## Tuning the volume per atom of HfPtGe (half-Heusler) through the strain along [001] under uniaxial stress

We vary the strain along [001] under uniaxial stress for HfPtGe (half-Heusler). The goal is a volume per atom of 19.302 Å³, within 0.006 Å³. The calculations use r2SCAN in VASP. Settings in between cannot be run. The allowed settings are 0, +0.8, +1.6 and +2.4 %.

At +1.6 %, the first run gives 19.264 Å³. Our value is too low. It is known that stretching a crystal usually gives it more volume. This points to +2.4 % as the next setting. With +2.4 %, the value is 19.305 Å³. This result matches 19.302 Å³ within the tolerance. So the search is complete.